Find the pressure at which ZrB2 (P6/mmm) has an electron mean free path at 300 K of 52.4 nm, within 0.3 nm. The runs use PBEsol in the unnamed plane-wave code. The search is restricted to 0, 2.5, 5 and 10 GPa, since no other settings can be run.

At 10 GPa, the first run gives 57.6 nm.
Since the first run sat at the end of the range and came out too high, the search can move in one direction only. Step: 5 GPa, giving 54.2 nm.
The last two runs, joined by a straight line, meet the target at about 2.4 GPa. At 2.5 GPa, the nearest setting, the result is 52.5 nm.
This is within the tolerance, and the search stops here, after three runs.

For reference, all runs of this exercise are tabulated below in the order performed.

| pressure (GPa) | electron mean free path at 300 K (nm) |
|---|---|
| 10 | 57.6 |
| 5 | 54.2 |
| 2.5 | 52.5 |